## Search over biaxial strain in the (100) plane for a specified effective electron mass of BaSrZr2O6 (Amm2)

This entry records a search for the biaxial strain in the (100) plane at which BaSrZr2O6 (Amm2) has an effective electron mass of 0.691 mₑ, to within 0.008 mₑ. All runs use PBE in VASP 6.6.1. No settings other than 0, +0.8, +1.6 and +2.4 % could be computed in this series.

The first run, at 0 %, gave 0.529 mₑ. Since the first run already sat at the end of the range and fell short of the target, the only settings left to test are on the opposite side. Setting +0.8 % was taken next and gave 0.562 mₑ. The result moved towards the target without reaching it. A run further on, at +1.6 %, gave 0.664 mₑ. The direction was correct but the step too small. Continuing to +2.4 % gave 0.694 mₑ. This result falls within the accepted tolerance around the target of 0.691 mₑ. No further setting was tested. Interpolation between the runs places exactly 0.691 mₑ near +2.320 %.